The task is to find the biaxial strain in its plane at which PbI2 (single layer) has an electron affinity of 3.848 eV. A result within 0.009 eV counts. We use r2SCAN in VASP 6.6.1. The answer must come from the settings we can actually run. Those are -1, -0.5, 0, +0.5 and +1 %, and only those.

Our starting point is 0 %. There the value is 3.765 eV. That is too low. One run does not tell us which way to go. So we make a second run, at -1 %. It gives 3.670 eV.

From a straight line through the last two results, we expect the target near +0.87 %. The nearest setting on offer is +1 %. There we get 3.852 eV. That meets the tolerance. No further runs are needed.